# The reflectance at 589 nm of Ca3SnO (Pm-3m) and the share of Sn replaced by Si that delivers it

We set out to find which share of Sn replaced by Si gives Ca3SnO (Pm-3m) a reflectance at 589 nm of 30.34 %, within 0.10 %, by calculating with r2SCAN (shifted to the PBE0 gap) in VASP 6.6.1. The choice is limited, as the calculations can be carried out only at 0, 25, 50, 75 and 100 %.

Starting at 0 %, we obtain 32.88 %. The search began at an extreme setting, and the result came out too high. That leaves settings on one side only. Trying 50 % next gives 31.94 %. The change was in the right direction, though too small. Pushing on to 75 % gives 31.53 %. We are heading the right way but have not gone far enough, so 100 % comes next. It gives 30.38 %. The result is within the tolerance, so the search finishes after four runs.